**Worked solution: matching the density of AlGa2As2P (C2) by choice of biaxial strain in the (001) plane**

The task is to find the biaxial strain in the (001) plane that brings the density of AlGa2As2P (C2) to 4.143 g/cm³ within 0.004 g/cm³. I use GFN1-xTB in tblite for each run. Runs are only possible at 0, +0.75, +1.5 and +2.25 %.

Starting at 0 %, I get 4.232 g/cm³. The result is too high. I know that stretching a crystal usually lowers its density, so the next setting is +1.5 %. It gives 4.170 g/cm³. I draw a straight line through the last two results. It meets the target near +2.15 %, so I run at +2.25 %, the closest setting, and get 4.142 g/cm³. This is within the tolerance, so the search ends here after three runs.